## Screening films with (010) faces for a target electron affinity

The goal was to identify which of 11 films with (010) faces has an electron affinity of 2.07 eV to within 0.07 eV. For this purpose, the electron affinity was calculated with HSE06@PBE in GPAW, one candidate after another. The geometries underlying these results were relaxed with PBEsol in a preceding step.

The candidates and their band gap, taken from earlier calculations, are summarised in the following table.

| candidate | crystal structure | film | band gap (eV) |
|---|---|---|---|
| Pb2Bi2Te5(010) | Cm | 12.7 Å | 1.37 |
| Li2HfO3(010) | C2/c | 4.5 Å | 3.60 |
| Pb3TeSe2(010) | P2_1/m | 8.8 Å | 1.38 |
| AlGa4InAs6(010) | Cm | 18.2 Å | 1.40 |
| MgZnCdO3(010) | Cm | 5.0 Å | 3.08 |
| SrSiN2(010) | P2_1/c | 10.9 Å | 3.19 |
| SrCl2(010) | Pnnm | 6.6 Å | 6.46 |
| Al6SbAsP4(010) | Cm | 17.9 Å | 1.21 |
| SrSnS3(010) | Pnma | 3.9 Å | 3.73 |
| MgZnO2(010) | Pmmn | 6.4 Å | 3.92 |
| Ga2AsN(010) | Cm | 16.0 Å | 1.79 |

For films with (010) faces, a larger band gap has mostly been found alongside a smaller electron affinity in earlier results, which informed the order in which candidates were examined.

1. The initial calculation, for Ga2AsN(010), gives 3.78 eV.
2. The value exceeds the target, and we therefore selected MgZnO2(010), whose band gap of 3.92 eV is larger. Its calculation gives 2.63 eV.
3. As the value lies above the target, the search continued with SrCl2(010), which has a larger band gap of 6.46 eV and gives 2.11 eV.

The crystal thus meets the target of 2.07 eV within the tolerance and is the one the search was aimed at.